### Locating the biaxial strain in the (110) plane at which NbP (I4_1md) reaches a target density

The target is a density of 6.66 g/cm³ for NbP (I4_1md), with a tolerance of 0.02 g/cm³. We vary the biaxial strain in the (110) plane and calculate each setting with PET-OMat-S in UPET. For this question the available settings are -3, -2, -1 and 0 %. Intermediate values cannot be run.

At 0 %, the first calculation gives 6.36 g/cm³. The result so far is too low, and stretching a crystal usually lowers its density. On that basis the search continues with -1 %, which returns 6.47 g/cm³. A linear estimate from the last two runs puts the target near -2.7 %. We run at -3 %, the closest setting available, and get 6.67 g/cm³. That is close enough to the target of 6.66 g/cm³, and the search stops after three runs.